We are looking among 9 crystals that contain germanium for one with a formation energy of -2.6553 eV/atom, to within 0.0900 eV/atom. Each candidate is calculated separately with PBEsol in VASP. The table below lists the volume per atom of each candidate, taken from earlier calculations.

| candidate | volume per atom (Å³) |
|---|---|
| Ge3SnSe4 (Pm-3m) | 22.872 |
| Hf2GeO6 (I4/mmm) | 10.152 |
| MgZrCdGeO6 (R3) | 11.155 |
| GeO2 (R32) | 18.925 |
| HfW2GeO10 (Pmm2) | 12.531 |
| HfSi2GeO8 (P-1) | 9.283 |
| BaZrGe2O7 (Imma) | 11.742 |
| GeSnSeS3 (P1) | 26.311 |
| Pt4SiGe (P-6) | 14.797 |

Among crystals that contain germanium, a larger volume per atom mostly goes with a higher formation energy, according to earlier results. This tells us where to look first. For BaZrGe2O7, the first candidate, the formation energy is -2.3623 eV/atom. That is too high, so next we take a crystal with a smaller volume per atom: Hf2GeO6, whose volume per atom is 10.152 Å³. It gives -2.7318 eV/atom. The result lies within the tolerance, so this crystal is the one we wanted.